Goal: a maximum zone-centre phonon frequency without LO shift of 303.0 cm⁻¹ for GaInAsP (Pmm2), within 0.5 cm⁻¹, set by biaxial strain in the (001) plane. All runs are PBE calculations in VASP 6.6.1. The answer must come from runs at -1, -0.5, 0, +0.5 and +1 %, since these are the only settings that can be computed.

The first run, at -0.5 %, gives 308.7 cm⁻¹. This is too high, and one run does not show which direction lowers it. A second run at 0 % gives 306.0 cm⁻¹. A straight-line estimate gives about +0.56 %. The nearest setting, +0.5 %, yields 304.1 cm⁻¹. A straight line through the last two runs reaches the target near +0.79 %. The nearest available setting, +1 %, gives 301.6 cm⁻¹. Look at +0.5 % and +1 %. No other setting lies between them. The target of 303.0 cm⁻¹ falls between their results. But both results miss the tolerance. So the search ends with +0.5 % as the closest, at 304.1 cm⁻¹. Drawing a straight line between the two results gives about +0.72 %.